Finding the biaxial strain in the (0001) plane at which TaNb5N6 (P-6m2) reaches a set mean nearest-neighbour distance

Using PBE in GPAW, runs at several settings of biaxial strain in the (0001) plane are made until the mean nearest-neighbour distance of TaNb5N6 (P-6m2) lies within 0.0020 Å of 2.1970 Å. Results can be obtained for -1.2, 0, +1.2 and +2.4 %, and for no other settings.

The first run, at 0 %, gives 2.2083 Å. So far the result is too high, and stretching a crystal usually moves its atoms apart. This points to -1.2 % as the next setting. It gives 2.1981 Å. This is within the tolerance, so the search ends here.